### Search over pressure for a set mean nearest-neighbour distance in W2MoO9 (Cmmm)

Aim: find the pressure at which W2MoO9 (Cmmm) has a mean nearest-neighbour distance of 1.8934 Å, within 0.0010 Å. The runs use PBE in VASP. Worth bearing in mind that runs are limited to 0, 2.5, 5, 7.5 and 10 GPa.

We begin at 0 GPa, which gives 1.9146 Å. Because pressure usually brings the atoms closer together, and the current value is too high, 2.5 GPa is the setting to try next. It gives 1.9069 Å. By a linear estimate the target sits at about 6.9 GPa, so the next run is at the nearest available setting, 7.5 GPa. Result: 1.8929 Å. That is within the tolerance of the target, so the search stops here after three runs.